**Density across crystals that contain oxygen: searching for a target value**

We have 12 crystals that contain oxygen and want the one whose density is 9.17 g/cm³, give or take 0.20 g/cm³. Each candidate is calculated separately with HSE06 in VASP 6.6.1. Here are the candidates with their mean atomic mass, which is known beforehand.

```
candidate,mean atomic mass (u)
ZrO2 (Pbcn),41.07
CdO (wurtzite),64.20
YBiO3 (P3m1),69.18
ZrSn3O8 (Immm),47.95
HfO2 (P2_1/c),70.16
Be4SO3 (Imma),14.51
K2MoO4 (spinel),34.02
LaLuO3 (Pnma),72.38
HfSn3O8 (I-42m),55.22
ZnSiO3 (R3c),28.29
RuPb2BiO6 (Fm-3m),82.04
Ag2HgSiTeSe2O (Cm),93.24
```

Looking at earlier results for crystals that contain oxygen, the ones with a higher mean atomic mass mostly show a higher density, so the mean atomic mass serves as a guide in the choice.

Starting with Be4SO3, the result is 2.70 g/cm³. To bring the value up, the next candidate needs a higher mean atomic mass. That is RuPb2BiO6, with 82.04 u, which gives 9.28 g/cm³. So this crystal is the one, found after two runs.